At which share of In replaced by Y does the volume per atom of Ga3InN4 (Pm) come to 13.10 Å³, within 0.03 Å³? Calculations with PBE in the unnamed plane-wave code are used to answer this. The available settings are limited to 0, 33.3, 66.7 and 100 %.

A first run at 0 % yields 12.77 Å³. Starting from an extreme setting gave a value that is too low. That leaves settings on one side only, and the next run, with 33.3 %, gives 12.94 Å³. The linear estimate from the last two runs is about 65 %. The closest setting that can be run is 66.7 %, and it gives 13.11 Å³. This meets the target within the tolerance. The search ends after three runs.

The following table gives every run described above, in chronological order.

```
share replaced (%)  volume per atom (Å³)
0                                  12.77
33.3                               12.94
66.7                               13.11
```